This entry tracks the search for the pressure that brings the lattice parameter c of TiTaO4 (P-4m2) to 4.94 Å, within 0.01 Å, using PBEsol calculations in the unnamed code. The available runs cover 0, 4, 8, 12 and 16 GPa, and nothing in between or beyond.

We start at 0 GPa, which gives 5.05 Å. The value so far is too high. Since pressure usually shortens the lattice parameters, the next setting to try is 8 GPa, which gives 4.94 Å. That result is within the tolerance, which ends the search.